Calculations with PET-OMat-S+D3(BJ) in UPET were run on one candidate at a time to find which of 14 point defects in crystals that contain bismuth had a change in volume per atom of 1.79 %, within 0.20 %.

For each candidate, distance to the site's neighbours was available from earlier calculations and is shown here.

```
candidate    crystal structure                      defect  mean distance to neighbours (Å)
Bi2SeO2                 I4/mmm  Sb-doped, cell of 25 atoms                           3.5618
BiSb3Te4Se2                 P1  Br-doped, cell of 30 atoms                           3.0703
Mg6BiSbAs2                Fmm2  Si-doped, cell of 50 atoms                           2.6028
BiSbTeSe2                  R3m                    14.3% Ti                           2.7171
BiSbTe2Se                   Cm  Mg-doped, cell of 30 atoms                           2.9387
BiSeI                     Pnma  Te-doped, cell of 24 atoms                           3.1183
InBi3Se3S3                  Cm  Cl-doped, cell of 30 atoms                           3.1269
CuBiSCl2                  Cmcm                      25% Zr                           2.6542
BiTeCl                  P6_3mc   S-doped, cell of 24 atoms                           2.8290
YPtBi             half-Heusler                      25% Cu                           2.8543
BiAsTe2Se                  R3m                     14.3% P                           2.8287
Bi2Te3                    R-3m  Mn-doped, cell of 35 atoms                           2.8804
Bi3SbTe6                    Cm  Pb-doped, cell of 30 atoms                           3.1953
Bi3Te2Se                  P3m1  Cl-doped, cell of 36 atoms                           2.9707
```

Among point defects in crystals that contain bismuth, a larger distance to the site's neighbours had mostly gone with a larger change in volume per atom in earlier results, and the choice was guided by this.

For the first candidate, Cl-doped InBi3Se3S3, the calculated change in volume per atom was 0.39 %. Being too low, the value called for a crystal with a larger distance to the site's neighbours. Sb-doped Bi2SeO2, at 3.5618 Å, was chosen and gave 1.90 %. The tolerance was met with this crystal, and the search ended.